**Matching a wanted density across crystals of space group P3m1**

Target: a density of 6.35 g/cm³ within 0.10 g/cm³, among 12 crystals of space group P3m1. Each candidate is calculated in turn with TPSS in VASP.

Each candidate with its mean atomic mass, known beforehand:

\begin{tabular}{lr}
\hline
candidate & mean atomic mass (u) \\
\hline
AlAgS2 & 50 \\
Pb2SeS & 131 \\
MgZn2S3 & 42 \\
WSi2C3 & 46 \\
Ga3InAs4 & 78 \\
Ga6SbP5 & 58 \\
MgCd2Se2S & 73 \\
ZrHfNb2N4 & 64 \\
Al3AsP2 & 36 \\
Zn2HgSeS2 & 79 \\
Al3SbPN & 41 \\
Si3Ge5 & 56 \\
\hline
\end{tabular}

Previous results for crystals of space group P3m1 mostly pair a higher mean atomic mass with a higher density, and candidates are chosen accordingly. First candidate: MgZn2S3, 3.33 g/cm³. Since the target is undershot, the next candidate is Zn2HgSeS2, whose mean atomic mass is higher at 79 u, and it returns 5.69 g/cm³. Below the target, so a higher mean atomic mass is tried next. Pb2SeS, at 131 u, gives 6.29 g/cm³. Match found after three runs: this crystal meets 6.35 g/cm³ within tolerance.